Which of 10 crystals of space group P4/mmm has a mean nearest-neighbour distance of 2.5569 Å, within 0.0200 Å? The mean nearest-neighbour distance is computed one candidate at a time with MACE-MPA-0 in MACE.

For all candidates the mean atomic mass is known already:

```
candidate  mean atomic mass (u)
Ca2ScNbO6                 31.40
ScNi4N5                   34.98
Fe5Co2Pd3                 71.64
La4BiSbO4                 95.04
InAgPt6                  174.15
TaRu2Ge                  113.93
MnNi6Pd                   64.19
Co4NiRu5                  79.98
Na6IClO2                  33.23
Hf3SnO8                   65.18
```

Going by past results for crystals of space group P4/mmm, those with a higher mean atomic mass mostly show a larger mean nearest-neighbour distance, and the candidate is chosen accordingly.

Starting with Ca2ScNbO6: 2.1306 Å.

As the value fell short of the target, La4BiSbO4, whose mean atomic mass is higher at 95.04 u, was calculated next and gave 2.6257 Å.

Joining the last two results by a straight line, the target falls at a mean atomic mass of about 86.20 u. Next is Co4NiRu5, at 79.98 u: 2.5375 Å.

It matches 2.5569 Å, which ends the search after three runs.